Using the unnamed code with PBEsol, the workflow calculates the formation energy of 10 crystals that contain lead one by one until it finds a value of −2.5406 eV/atom, within 0.1000 eV/atom.

Earlier calculations already provide the volume per atom for every candidate, and these values are collected in the following table.

```
candidate            volume per atom (Å³)
Ba2PbAs2 (Cmc2_1)                  32.770
ZnPbS2 (R-3m)                      20.336
Si11Pb (P3m1)                      21.277
ZrHf2Pb3O9 (P4/mmm)                14.052
HgPbF3 (R3c)                       17.158
SrHf2PbO6 (Imm2)                   13.642
ScTaPb2O6 (Fm-3m)                  13.289
LaTaPb2O6 (I4/m)                   15.148
SnPb6S7 (R-3m)                     25.407
ZrSi3Ge5Pb (Imm2)                  24.402
```

Among crystals that contain lead, earlier results show that those with a larger volume per atom mostly have a higher formation energy. This guides the choice of the next candidate.

Starting the search, SnPb6S7 is calculated first and gives −0.5494 eV/atom.

With the last result too high, LaTaPb2O6 is chosen next for its smaller volume per atom of 15.148 Å³. Its calculation gives −2.3034 eV/atom.

Following a straight line through the previous two results, the target should lie at a volume per atom near 13.761 Å³. Of the crystals not yet calculated, SrHf2PbO6 (13.642 Å³) is closest, giving −2.9970 eV/atom.

Drawing a straight line through the two most recent results places the target near a volume per atom of 14.633 Å³. The nearest remaining crystal is ZrHf2Pb3O9, at 14.052 Å³, which yields −2.5154 eV/atom.

This crystal is therefore the one the search was looking for, and the search ends after four runs.